Let's find a crystal among 9 crystals that contain calcium whose refractive index is 2.584, within 0.030. We run VASP with LDA on one candidate at a time. One thing to keep in mind is that the structures were relaxed with r2SCAN before these calculations were done.

We start from what earlier calculations tell us about the minimum direct gap of each candidate:

```
candidate  structure  minimum direct gap (eV)
CaAlAsO       P6_3mc                     2.25
Ca2SiGeO6      Fm-3m                     2.12
CaTiO3           R-3                     3.61
Ca2TaAlO6      Fm-3m                     3.49
CaPbO3           R-3                     1.84
CaGaAsO       P6_3mc                     1.50
CaSnO3           R-3                     3.40
CaGeO3           R-3                     4.35
CaMgC4          Cmmm                     2.60
```

For crystals that contain calcium, earlier results suggest that a larger minimum direct gap mostly goes with a lower refractive index. That tells us which candidate to try.

We begin with CaSnO3. The calculation gives 1.948. As the result falls short of the target, CaGaAsO, with a smaller minimum direct gap of 1.50 eV, is calculated next and gives 2.944. If we draw a straight line through the last two points, the target sits near a minimum direct gap of 2.19 eV. The nearest remaining candidate is CaAlAsO, at 2.25 eV, which gives 2.593. So this crystal is the one we wanted, and we are done.